## Finding the biaxial strain in the (100) plane that gives WMoS4 (C2/m) a specified in-plane stress

For WMoS4 (C2/m), the biaxial strain in the (100) plane is sought at which the in-plane stress equals 3.0 GPa within a tolerance of 0.3 GPa. The calculations are done with PBE+D3(BJ) in VASP 6.6.1. The settings for which runs can be made are limited to -1, -0.5, +0.5 and +1 %. Values between or beyond these cannot be calculated.

The first run, at −1 %, gives −3.0 GPa. The current value is too low. It is known that more stretching needs more tensile stress, so the search continues with +0.5 %, which yields 1.4 GPa. A linear estimate from the last two results places the target at about +1.05 %. The closest setting available, +1 %, gives 2.8 GPa. The target is thus met within the tolerance, and the search concludes after three runs.